# Finding the pressure that gives RbBr (rock salt) a chosen lattice parameter a

Using PBEsol in Quantum ESPRESSO, we look for the pressure at which RbBr (rock salt) has a lattice parameter a of 6.5798 Å, give or take 0.0300 Å. Runs are limited to 0, 1.5, 3 and 4.5 GPa, and no other setting can be chosen.

The search begins with a run at 0 GPa, which gives 6.8425 Å. So far the result is too high, and pressure usually shortens the lattice parameters. The search therefore moves to 3 GPa, on the side that corrects this, and obtains 6.5149 Å. The runs at 0 GPa and 3 GPa fall on either side of the target. At 1.5 GPa, which lies between them, the result is 6.6495 Å. No available setting meets the tolerance. The neighbouring settings 1.5 GPa and 3 GPa bracket the target of 6.5798 Å, yet both miss it. Of these, 3 GPa comes closest with 6.5149 Å. Interpolating linearly between their results puts the target at about 2.3 GPa.